One at a time, 10 crystals that contain tin are calculated with SCAN in VASP 6.6.1 until one shows an effective electron mass of 0.506 mₑ, within 0.020 mₑ. Before these calculations, the structures were relaxed with another method, PBEsol. Listed below is the band gap of each candidate, taken from earlier calculations.

| candidate | structure | band gap (eV) |
|---|---|---|
| CaTa4Sn3O14 | R-3m | 1.4 |
| SnSiO4 | F-43m | 3.6 |
| SnSiO4 | P2_1 | 3.0 |
| Zr3Sn3N8 | R-3m | 0.4 |
| Si2GeSnO8 | P1 | 3.8 |
| TiSi2SnO8 | P-4m2 | 4.2 |
| HfTiSnPbO6 | F-43m | 2.5 |
| Si2GeSnO8 | Pmmm | 3.0 |
| NaTiSnBiO6 | R3 | 2.6 |
| Mg2SiSnN4 | Aem2 | 1.8 |

Earlier results for crystals that contain tin show that those with a larger band gap mostly have a larger effective electron mass, which guides the choice among these candidates.

The search starts with HfTiSnPbO6, which gives 0.268 mₑ. The value falls short, so the choice falls on a larger band gap: SnSiO4 (F-43m) (3.6 eV) yields 0.496 mₑ. Since this is within the tolerance of the target value, this crystal is the one that was looked for, found after two runs.